Using r2SCAN+D3(BJ) in VASP, the band gap was computed candidate by candidate to find, among 12 crystals that contain aluminium, one at 1.9 eV within 0.1 eV.

For each candidate, the formation energy had been obtained in earlier calculations. These values are shown below.

```json
[
  {"candidate": "AlPbTe3", "structure": "P-31m", "formation energy (eV/atom)": -0.1850},
  {"candidate": "AlB7P8", "structure": "Fmm2", "formation energy (eV/atom)": 0.0525},
  {"candidate": "AlB3P4", "structure": "C2/m", "formation energy (eV/atom)": -0.0255},
  {"candidate": "Al3In2Sb5", "structure": "R3m", "formation energy (eV/atom)": -0.1992},
  {"candidate": "AlB7N8", "structure": "Imm2", "formation energy (eV/atom)": -1.1494},
  {"candidate": "Al5In3Se8", "structure": "Cm", "formation energy (eV/atom)": -0.7654},
  {"candidate": "AlGa2BAs4", "structure": "Pmm2", "formation energy (eV/atom)": 0.2545},
  {"candidate": "Al4Sb3As3P4", "structure": "R3m", "formation energy (eV/atom)": -0.2108},
  {"candidate": "Al4Se3S", "structure": "Cm", "formation energy (eV/atom)": -0.8681},
  {"candidate": "Al6Se5S", "structure": "Cm", "formation energy (eV/atom)": -0.8501},
  {"candidate": "Al3Tl3TeSe5", "structure": "Cm", "formation energy (eV/atom)": -0.5453},
  {"candidate": "AlAgO2", "structure": "R-3m", "formation energy (eV/atom)": -2.2581}
]
```

The selection relied on a trend observed earlier for crystals that contain aluminium: where the formation energy was higher, the band gap was mostly smaller. We began with AlPbTe3, which gave 0.0 eV. Since the value fell short of the target, the next candidate was chosen with a lower formation energy. The calculation for AlAgO2 (-2.2581 eV/atom) yielded 1.9 eV. This crystal was therefore identified as the one sought, and the search ended after two runs.